**The volume per atom of crystals that contain silicon compared with a target value**

Sought: a crystal among 15 crystals that contain silicon whose volume per atom is 8.5 Å³, within 0.4 Å³. The volume per atom is obtained with rev-vdW-DF2 in VASP, for one candidate at a time. The mean atomic mass of each candidate is already known and is listed below.

| candidate | structure | mean atomic mass (u) |
|---|---|---|
| NbSi7Ge4C4 | P3m1 | 39.3 |
| HfSi2C3 | P3m1 | 45.1 |
| HfSi3SnC3 | R3m | 52.2 |
| CdSiF6 | P4/mmm | 31.8 |
| BeAu2SiC2 | P-6m2 | 75.8 |
| SiSn4C3 | P3m1 | 67.4 |
| SiPb2C | Pmm2 | 113.6 |
| SiPb3C2 | P3m1 | 112.3 |
| InNiSi | I4mm | 67.2 |
| SiAs2TeO8 | Pm | 36.1 |
| CoNiSi2 | Pmc2_1 | 43.4 |
| NiSiH6 | P4/mmm | 11.6 |
| ZrSi2SnC2 | P3m1 | 48.4 |
| Si4GeC3 | P6_3mc | 27.6 |
| SiC | R-3m | 20.0 |

In the earlier results for crystals that contain silicon, the volume per atom was mostly larger for crystals whose mean atomic mass is higher. This trend guided the order in which candidates were examined.

The calculation for the first candidate, CoNiSi2, yields 11.9 Å³.

The last value lies above the target. Moving to a lower mean atomic mass, SiC (20.0 u) is calculated, and 11.4 Å³ is obtained.

Since the value is too high, a candidate with a lower mean atomic mass is chosen. NiSiH6 (11.6 u) gives 8.5 Å³.

NiSiH6 gives 8.5 Å³ and thus meets the target of 8.5 Å³, after three runs in total.